For Sr2ZrSnO6 (I4/m), the biaxial strain in the (110) plane giving a volume per atom of 13.990 Å³ (within 0.040 Å³) is determined by a series of PET-OMat-S runs in UPET. No settings other than -2, -1, 0, +1 and +2 % were considered in the runs.

The first calculation, at -2 %, results in 13.608 Å³. It is known that stretching a crystal usually gives it more volume. As the current value is too low, 0 % is run next and gives 13.979 Å³. With this, the tolerance is satisfied. In total, two runs were made.